## Which strain along [0001] under uniaxial stress gives BaSi2 (CdI2 type) the wanted minimum optical phonon frequency?

Here I looked for the strain along [0001] under uniaxial stress that gives BaSi2 (CdI2 type) a minimum optical phonon frequency of 135.7 cm⁻¹, allowing a deviation of 0.6 cm⁻¹. All runs used r2SCAN in the unnamed code. One thing to be aware of is that the setting cannot be varied freely. Runs are possible at -2.4, -1.2, 0, +1.2 and +2.4 % and at no other values.

Starting at 0 %, the value is 138.6 cm⁻¹. This is above the target. With only one point it is not clear in which direction to move, so I tried +2.4 % next, which gives 131.9 cm⁻¹. Drawing a straight line through the last two results puts the target at roughly +1.0 %. The closest setting I could use is +1.2 %, and it gives 135.3 cm⁻¹. That is close enough to 135.7 cm⁻¹, so no further runs were needed.

The table below collects all of these runs, in the sequence in which they were carried out.

```
strain (%)  min. optical phonon at Γ (cm⁻¹)
0                                     138.6
2.4                                   131.9
1.2                                   135.3
```